This record asks which of 10 crystals of space group Pm has a longitudinal speed of sound of 3.81 km/s, to within 0.07 km/s. The longitudinal speed of sound is calculated for one candidate at a time with Stillinger-Weber in LAMMPS 22 Jul 2025.

Earlier calculations give the following values of volume per atom for the candidates:

| candidate | volume per atom (Å³) |
|---|---|
| Zn5CdHg2Te8 | 30.3 |
| Zn3CdSe2S2 | 22.5 |
| Zn3HgSeS3 | 21.9 |
| Zn3Cd3Te4SeS | 28.4 |
| Zn8Te3Se2S3 | 23.9 |
| Zn5Cd3S8 | 21.6 |
| Zn4CdHgS6 | 21.5 |
| ZnCd2Te3 | 32.0 |
| Cd3HgTe3S | 31.5 |
| Zn8TeSe2S5 | 21.8 |

Among crystals of space group Pm, a larger volume per atom has mostly gone with a lower longitudinal speed of sound in earlier results. The search used this as a guide. The first candidate is Zn8TeSe2S5, with a longitudinal speed of sound of 5.31 km/s. Too high. Moving to a larger volume per atom, the search takes Zn5CdHg2Te8, at 30.3 Å³, which returns 3.45 km/s. On a linear estimate the target corresponds to a volume per atom of about 28.7 Å³. Among those left, Zn3Cd3Te4SeS lies closest with 28.4 Å³. Its result is 4.01 km/s. The search ended without a match. On the results gathered and the rule that guided the search, the wanted crystal should have a volume per atom between 28.4 Å³ and 30.3 Å³, but none of the untried candidates falls in that range. The closest result was that of Zn3Cd3Te4SeS, at 4.01 km/s.